Among 9 crystals that contain sulfur, we looked for a crystal with a transverse speed of sound of 3.059 km/s, within 0.090 km/s. Each candidate was calculated separately with r2SCAN in the unnamed code. The table below gives the mean atomic mass of every candidate, which was known beforehand.

```
candidate          mean atomic mass (u)
SnS (rock salt)                   75.38
CdAg2SnTe3S (Cc)                 107.71
Ga4Cu2P2SeS3 (C2)                 53.59
In2Cu2Te3S (C2)                   96.45
Ca2CdHgS4 (P3m1)                  65.17
Cd5PbS6 (C2/m)                    80.13
SrMnSO6 (P312)                    30.07
KTiS2 (P-3m1)                     37.77
BeSO4 (I-4)                       17.51
```

For crystals that contain sulfur, earlier results had shown that the mean atomic mass and the transverse speed of sound mostly moved in opposite directions, with a higher mean atomic mass giving a lower transverse speed of sound. We relied on this when choosing.

1. We started with CdAg2SnTe3S, which gave 1.522 km/s.
2. With the result too low, we chose Ga4Cu2P2SeS3, whose mean atomic mass of 53.59 u was lower. Its calculation gave 3.058 km/s.

That result matched 3.059 km/s within the tolerance, so the search stopped after two runs.